Using PET-MAD-S 1.6 in UPET, we searched for the biaxial strain in the (0001) plane that brings the volume per atom of LaY4N5 (R-3m) to 15.161 Å³, with a tolerance of 0.030 Å³. Our runs are restricted to -1, 0, +1 and +2 %, which means any answer must come from among these points.

At 0 %, the first calculation returned 15.399 Å³.

The value obtained so far was too high, and since stretching a crystal usually gives it more volume, the search moved to -1 %, which gave 15.168 Å³. This lies within the tolerance, so the search ended here after two runs.